Problem: find one of 12 films with (11-20) faces with a surface energy of 0.41 J/m², allowing 0.08 J/m². Calculations use MACE-MPA-0+D3(BJ) in MACE, one candidate at a time. Earlier calculations give the following values of mean nearest-neighbour distance for the candidates.

| candidate | crystal structure | film | mean nearest-neighbour distance (Å) |
|---|---|---|---|
| ScAlN2(11-20) | R-3m | 6.1 Å | 1.93 |
| InP(11-20) | wurtzite | 4.2 Å | 2.49 |
| YScInN3(11-20) | P3m1 | 6.6 Å | 2.15 |
| Cd2TeSe(11-20) | R3m | 6.8 Å | 2.67 |
| InCuO2(11-20) | R-3m | 6.7 Å | 1.92 |
| NaBiS2(11-20) | R-3m | 8.0 Å | 2.65 |
| In3AsP2(11-20) | P3m1 | 6.2 Å | 2.54 |
| CdSnO3(11-20) | R-3 | 8.2 Å | 2.08 |
| Mg3ZnO4(11-20) | R-3m | 4.5 Å | 2.06 |
| AlInAs2(11-20) | R3m | 4.2 Å | 2.48 |
| ZnS(11-20) | R3m | 3.8 Å | 2.27 |
| MgHgTeSe(11-20) | R3m | 11.2 Å | 2.65 |

Among films with (11-20) faces, a larger mean nearest-neighbour distance mostly goes with a lower surface energy, according to earlier results. The search uses this rule.

The first run concerns InCuO2(11-20) and gives 1.10 J/m². This result is too high. A crystal with a larger mean nearest-neighbour distance is tried next. That is YScInN3(11-20), with a mean nearest-neighbour distance of 2.15 Å. It gives 2.14 J/m². This departs from the rule of thumb, since the result for YScInN3(11-20) moved away from the target. The mean nearest-neighbour distance is not all that counts. The search continues. Since the value is too high, we picked Cd2TeSe(11-20), which has a larger mean nearest-neighbour distance of 2.67 Å. The result is 0.38 J/m². This is the required crystal. The search took three runs.